### Choosing a crystal with a set effective hole mass from a group of crystals of space group P3m1

This search looked for a crystal among 12 crystals of space group P3m1 with an effective hole mass of 0.667 mₑ, within 0.050 mₑ. The effective hole mass was computed one candidate at a time, with PBE in Quantum ESPRESSO 7.5. For the geometry, structures that had previously been relaxed with PBEsol were used.

From earlier calculations, the band gap of every candidate was already known. These values are listed below.

\begin{tabular}{lr}
\hline
candidate & band gap (eV) \\
\hline
Al2InP3 & 1.294 \\
Y2GaBN4 & 0.799 \\
Al3Sb2As & 0.427 \\
Zn2TeSe & 0.559 \\
Al3AsP2 & 1.341 \\
YScGaN3 & 0.807 \\
RbLiS2 & 1.445 \\
GaB3P2N2 & 0.587 \\
Mg4TeSe3 & 1.717 \\
ScGaO3 & 2.814 \\
Cd2SeS & 0.746 \\
MgZnCd2S4 & 1.577 \\
\hline
\end{tabular}

Since earlier results for crystals of space group P3m1 mostly paired a larger band gap with a larger effective hole mass, this was used to decide which candidate to try.

For the first candidate, RbLiS2, the effective hole mass was 1.456 mₑ.

Since the result was above the target, I moved to a smaller band gap and took Al3Sb2As (0.427 eV). This gave 0.185 mₑ.

From a straight line through the last two results, the target corresponded to a band gap of about 0.813 eV. Among the candidates left, YScGaN3 was nearest at 0.807 eV. Its result was 0.657 mₑ.

This identified the crystal that had been sought, so no more candidates were checked.